**Screening crystals that contain aluminium for a chosen band gap**

This part of the report searches 11 crystals that contain aluminium for one with a band gap of 3.985 eV, within 0.200 eV, and the band gap of each candidate is calculated in turn with HSE06 in the unnamed plane-wave code. All calculations were done on structures that had previously been relaxed with PBEsol. The following table gives the mean atomic mass of each candidate, which was known before the search.

| candidate | structure | mean atomic mass (u) |
|---|---|---|
| NbAlO4 | P-4m2 | 30.6 |
| La2AlBiO6 | P4/mmm | 61.0 |
| Al2BN3 | P6_3mc | 17.8 |
| Al2InCu3O6 | C2/m | 38.0 |
| ScAl3Ga4O12 | P1 | 29.8 |
| AlIn2SbAs2 | P3m1 | 88.0 |
| ScAlN2 | P4/mmm | 25.0 |
| Al2GaCo3 | P4/mmm | 50.1 |
| Al3In9S14 | Pm | 60.1 |
| AlInCO | P3m1 | 42.5 |
| Al2Ga4SbP5 | Pm | 50.8 |

Since earlier results for crystals that contain aluminium show that a higher mean atomic mass generally comes with a smaller band gap, this was used as a guide in the search.

1. The first calculation was done for La2AlBiO6, and the result is 0.000 eV.
2. Because the last result is too low, ScAlN2 was taken next, as its mean atomic mass of 25.0 u is lower, and the calculation gives 1.816 eV.
3. The result is too low, which points to a lower mean atomic mass. The next candidate is therefore Al2BN3, with a mean atomic mass of 17.8 u, and it gives 5.590 eV.

Over three runs, no crystal with the desired properties turned up. According to the guiding rule and the values computed along the way, the mean atomic mass of the wanted crystal ought to lie between 17.8 u and 25.0 u, but none of the remaining candidates does. The nearest value we reached was Al2BN3's, at 5.590 eV.